Take Fe (bcc). Which thickness of a film with (110) faces gives it a mean nearest-neighbour distance of 2.475 Å, to within 0.001 Å? We'll find out by running EAM in LAMMPS 22 Jul 2025. The choices are 4, 10, 16 and 22 Å. Those are the only settings we can run.

We start at 4 Å. That gives 2.448 Å. The first run used the extreme setting. Its value came out too low. That leaves one direction. We try 10 Å and get 2.467 Å. Good direction. Not enough, though. We push on to 16 Å and get 2.473 Å. Right direction, too small a step. Next is 22 Å. Result: 2.475 Å. Close enough to 2.475 Å. We can stop.